### Search among crystals that contain barium for a target maximum zone-centre phonon frequency without LO shift

Aim: among 11 crystals that contain barium, find one with a maximum zone-centre phonon frequency without LO shift of 597.6 cm⁻¹ (tolerance 30.0 cm⁻¹). Each candidate is calculated in turn with PBE, using SIESTA.

From previous calculations, the volume per atom of each candidate is as follows.

```
candidate         structure  volume per atom (Å³)
BaCa2PbO             P4/mmm                  27.2
Ba4Sr                  I4/m                  55.5
Ba3LaBi2               Immm                  42.8
Ba4GeBr4              P-43m                  47.0
Ba2TiTaO6            P4/mmm                  13.6
BaF2               fluorite                  20.2
BaInPt                P-6m2                  30.4
BaAlSiH                P3m1                  21.3
BaMoO3     cubic perovskite                  13.5
BaS               NiAs type                  33.3
Ba2HfTiO6             Fm-3m                  13.9
```

Within crystals that contain barium, earlier results suggest that a larger volume per atom mostly means a lower maximum zone-centre phonon frequency without LO shift. Candidates picked with that in mind. For BaF2, taken first, the calculated maximum zone-centre phonon frequency without LO shift is 247.7 cm⁻¹. Result below target. Next candidate Ba2TiTaO6, whose volume per atom of 13.6 Å³ is smaller. It gives 581.4 cm⁻¹. This is the crystal sought (target 597.6 cm⁻¹). Search stopped after two runs.